It is to be determined at which biaxial strain in the (001) plane the volume per atom of BrF3 (Cmc2_1) is 17.575 Å³, with a tolerance of 0.020 Å³. MACE-MPA-0+D3(BJ) calculations in MACE are used for this. Runs are possible at -0.5, 0, +0.5 and +1 % and at no other settings.

A first run was made at 0 %, giving 17.694 Å³.
The result so far is too high. Given that stretching a crystal usually gives it more volume, the appropriate next setting is -0.5 %, and the value obtained with it is 17.579 Å³.
The result lies within the tolerance of the target, and no further runs are made. In total, two runs were required.